The question is which share of As replaced by Sb brings the density of BAs (zinc blende) to 5.795 g/cm³, within 0.040 g/cm³. Runs with PBE in VASP 6.6.1 are used to find it. Only the settings 0, 25, 50, 75 and 100 % are accessible in the calculations.

Starting at 25 %, the calculation returns 5.377 g/cm³. Since the value is too low and one run gives no direction, the next run is at 0 %. It yields 5.096 g/cm³. This step went in the wrong direction. A run at 75 %, on the other side, yields 5.817 g/cm³. The target was 5.795 g/cm³, and this result lies within the tolerance. The search therefore ends. Interpolation between the calculated points gives about 72.5 % for exactly 5.795 g/cm³.